A beginner's guide to choosing among crystals of three elements by Debye temperature

Which of 8 crystals of three elements has a Debye temperature of 434.94 K, within 10.00 K? We calculate the Debye temperature with PET-OMAD-S in UPET, one candidate at a time.

Before we start, it helps to look at the mean nearest-neighbour distance of each candidate, which is known from earlier calculations.

| candidate | mean nearest-neighbour distance (Å) |
|---|---|
| CuAu3Sb4 (P2/m) | 2.7345 |
| Ga2CdTe4 (I-4) | 2.6614 |
| YOs4Sb12 (Im-3) | 2.6662 |
| Ti2Nb4C3 (P-3m1) | 2.1496 |
| AlGaO3 (R3c) | 1.8856 |
| PdPtTe2 (P-3m1) | 2.7885 |
| AlInTe3 (R-3) | 2.7963 |
| SiGe7Sn4 (P3m1) | 2.5427 |

Earlier results for crystals of three elements show that those with a larger mean nearest-neighbour distance mostly have a lower Debye temperature. We can use this to guide our choice.

To begin, we take YOs4Sb12, which gives 248.74 K.

Since the value falls short, we look for a smaller mean nearest-neighbour distance. SiGe7Sn4 has 2.5427 Å, and its result is 253.21 K.

We are below the target, so we go to Ti2Nb4C3, whose mean nearest-neighbour distance of 2.1496 Å is smaller. This gives 430.34 K.

We are now close enough to the target of 434.94 K, and this crystal is the one we wanted.